Search over 11 chromium-doped crystals. Target change in volume per atom: -1.276 % within 0.100 %. Each candidate is a separate PET-OMat-S+D3(BJ) calculation in UPET. For each candidate, the distance to the site's neighbours is already known from earlier calculations. The values are:

| candidate | crystal structure | defect | mean distance to neighbours (Å) |
|---|---|---|---|
| WMo3Se4S4 | P3m1 | Cr-doped, cell of 36 atoms | 2.4306 |
| WS2 | R3m | Cr-doped, cell of 48 atoms | 2.3167 |
| WMo3Se6S2 | Cm | Cr-doped, cell of 24 atoms | 2.4032 |
| SnO2 | P4_2/mnm | Cr-doped, cell of 24 atoms | 1.9635 |
| SnSiO4 | Cmmm | Cr-doped, cell of 24 atoms | 1.9472 |
| WSeS | P-6m2 | Cr-doped, cell of 36 atoms | 2.4418 |
| Mn4Al11 | P-1 | Cr-doped, cell of 30 atoms | 2.6055 |
| WMo3S8 | Imm2 | Cr-doped, cell of 24 atoms | 2.3137 |
| MoS2 | P6_3/mmc | Cr-doped, cell of 24 atoms | 2.3133 |
| MoSeS | P-3m1 | Cr-doped, −3% biaxial strain in the (0001) plane, cell of 24 atoms | 2.3681 |
| ZnS | P6_3mc | Cr-doped, cell of 32 atoms | 2.3420 |

For chromium-doped crystals, earlier results link distance to the site's neighbours and change in volume per atom. A larger distance to the site's neighbours mostly means a larger change in volume per atom. The next candidate is chosen on that basis.

The first candidate is Cr-doped WSeS. Its change in volume per atom comes out as -0.795 %.

Too high. So the next pick has a smaller distance to the site's neighbours. Cr-doped MoSeS, with 2.3681 Å, gives -0.436 %.

The rule of thumb fails for Cr-doped MoSeS. Other factors besides the distance to the site's neighbours matter. The search continues. With the value too high, the next choice is Cr-doped WMo3S8, which has a smaller distance to the site's neighbours of 2.3137 Å and gives -1.308 %.

The target was -1.276 %. This crystal meets it. No further candidates are needed.